Goal: find the biaxial strain in the (110) plane at which the mean nearest-neighbour distance of InCoCuAu (F-43m) reaches 2.5823 Å, within 0.0070 Å. Calculations with LDA in VASP 6.6.1 are used to answer this. We can run at -3.6, -2.4, -1.2 and 0 %, with nothing in between.

First run at -1.2 %: 2.5996 Å. Because stretching a crystal usually moves its atoms apart, a value that is too high means stepping toward -2.4 %. Result: 2.5664 Å. Neither -2.4 % nor -1.2 % comes within tolerance of the target, although the two neighbours bracket 2.5823 Å. Of the two, -2.4 % is closer, at 2.5664 Å. By linear interpolation the target would sit at about -1.8 %.